## Search for the pressure that gives Zn6Te2Se3S (P3m1) the wanted volume per atom

Here the question is at what pressure the volume per atom of Zn6Te2Se3S (P3m1) comes to 24.187 Å³ within 0.090 Å³, and it is answered by PBE calculations run in Quantum ESPRESSO 7.5. Only the settings 0, 1.5, 3 and 4.5 GPa were accessible in the calculations.

At 0 GPa, the initial value is 24.863 Å³. Because pressure lowers the volume per atom, a result that is too high points to 3 GPa as the next setting. That run gives 23.640 Å³. A straight line through the last two runs reaches the target at about 1.7 GPa. The nearest available setting is 1.5 GPa, which gives 24.202 Å³. That is close enough to 24.187 Å³, and the search concludes after three runs.